## Adjusting strain along [001] under uniaxial stress to reach a set mean nearest-neighbour distance in AlWMo2 (Ama2)

Runs with MACE-MPA-0 in MACE 0.3.16 were made to find the strain along [001] under uniaxial stress at which AlWMo2 (Ama2) had a mean nearest-neighbour distance of 2.5384 Å, within 0.0008 Å. The workflow allowed runs at -2.4, -1.2, 0, +1.2 and +2.4 % and at no other settings.

The search began at 0 %, which gave 2.5530 Å. The current value was too high, and stretching a crystal usually moves its atoms apart. Accordingly, −1.2 % was chosen as the next setting. Its run gave 2.5467 Å. Following a straight line through the last two points, the target was expected at about −2.8 %. The next run, at −2.4 %, gave 2.5383 Å. This value was accepted as within the tolerance, which ended the search.